Aim: among 13 crystals of three elements, find one with a formation energy of -1.809 eV/atom, within 0.100 eV/atom. Candidates are calculated one by one with PBEsol in SIESTA.

From earlier calculations, the candidates have the following values of volume per atom.

```
candidate              volume per atom (Å³)
Zn2TeSe (R3m)                         25.83
ScNbGe4 (F222)                        16.79
CoPdSi2 (P2_1)                        12.23
NbAlO4 (P-4m2)                         9.75
MnAuSb (I-4m2)                        21.46
Ti2AlPt (P3m1)                        15.76
Si6GeSn (P-42m)                       22.29
GaInO3 (P6_3/mmc)                     11.78
Fe3Ni2Pt (Pmma)                       11.72
MgAgSb (half-Heusler)                 23.14
KZnSb (P6_3mc)                        33.76
Ta2GaC (P6_3/mmc)                     14.04
HfSi3O8 (Cmmm)                         9.02
```

Among crystals of three elements, a larger volume per atom has mostly gone with a higher formation energy in earlier results. The search uses this as a guide, within crystals of three elements.

Starting with CoPdSi2, the result is -0.514 eV/atom. Too high. The next candidate should have a smaller volume per atom, so HfSi3O8 (9.02 Å³) is tried. It gives -2.939 eV/atom. Linear estimate from the last two results: a volume per atom of about 10.52 Å³. The closest remaining candidate is NbAlO4, at 9.75 Å³. It gives -2.760 eV/atom. Too low. The next candidate should have a larger volume per atom, so GaInO3 (11.78 Å³) is tried. It gives -1.819 eV/atom. This is the crystal that was looked for, so the search ends here.